Screening of crystals that contain zinc for a chosen value of the minimum direct gap

The aim is to find, among 11 crystals that contain zinc, one with a minimum direct gap of 1.97 eV to within 0.20 eV. I compute the minimum direct gap for one candidate at a time using GLLB-SC in GPAW. For the crystal structures, I relied on a prior relaxation performed with PBE. For guidance, the table below gives the known mean atomic mass of each candidate.

| candidate | structure | mean atomic mass (u) |
|---|---|---|
| Zn3HgS4 | P3m1 | 66 |
| ZnO | zinc blende | 41 |
| ZnCdSe2 | P3m1 | 84 |
| MgZnSiGeO6 | R3 | 29 |
| ZnWO4 | P2/c | 52 |
| MgZnHgTe3 | P3m1 | 112 |
| ZnCd3Se2S2 | Pm | 78 |
| Zn6Te2Se3S | P3m1 | 76 |
| Zn2HgS3 | P6_3mc | 71 |
| ZnGeH6 | Imma | 18 |
| ZnO | rock salt | 41 |

I guide the selection by a trend seen in earlier results for crystals that contain zinc: a higher mean atomic mass mostly comes with a smaller minimum direct gap.

A first calculation for ZnO (rock salt) yields 3.05 eV. Too high. A crystal with a higher mean atomic mass comes next, namely Zn3HgS4 at 66 u, which gives 1.79 eV. This crystal is the one sought, as its value is close enough to 1.97 eV to meet the tolerance.